Target: a density of 6.39 g/cm³, give or take 0.30 g/cm³. Candidates: 10 crystals that contain silicon. Method: PET-OMat-S+D3(BJ) in UPET, one crystal per run. The table lists the known mean atomic mass of each candidate.

```
candidate     structure  mean atomic mass (u)
Y2Si2O7          P2_1/c                  31.5
HfPdSi             Pnma                 104.3
Si3Ge3N8           Imm2                  29.6
HfPtSi     half-Heusler                 133.9
SiS2              I-42d                  30.7
Si2GeN4              Pm                  26.4
SiGeO4           Pmn2_1                  27.5
MgSiO3             Pnma                  20.1
SiSnC2             P3m1                  42.7
Si5GeN8              Pm                  23.2
```

In earlier results for crystals that contain silicon, mean atomic mass and density mostly rise together: a higher mean atomic mass, a higher density. That tells us where to look.

1. Si2GeN4 first. Its density is 3.96 g/cm³.
2. Too low, so we go to a higher mean atomic mass: SiSnC2 (42.7 u), which gives 5.41 g/cm³.
3. Below target. Next is HfPdSi, with a higher mean atomic mass of 104.3 u. Result: 11.01 g/cm³.

So this is where the search stops. Going by the results so far and the rule we used to pick candidates, the crystal we want should have a mean atomic mass between 42.7 u and 104.3 u. None of the untried candidates falls in that range. The closest we got was SiSnC2's, at 5.41 g/cm³.